**The uniaxial stress of Li4ZrS3O (Cmc2_1) as the strain along [100] under uniaxial stress is varied**

Using VASP 6.6.1 and PBE, we look for the strain along [100] under uniaxial stress at which the calculated uniaxial stress of Li4ZrS3O (Cmc2_1) equals 0.78 GPa, allowing a deviation of 0.08 GPa. The calculations in this exercise can only be run at the following settings: -1.6, -0.8, +0.8 and +1.6 %.

At −1.6 %, where we start, the calculation gives −0.82 GPa. Since the value is too low and more stretching needs more tensile stress, there is no need to test settings on the other side. The next run, at −0.8 %, produces −0.40 GPa. The linear estimate based on the last two runs is about +1.45 %. Since +1.6 % is the nearest setting we have, we run there and find 0.80 GPa. This meets the target of 0.78 GPa within the tolerance, and the search is complete.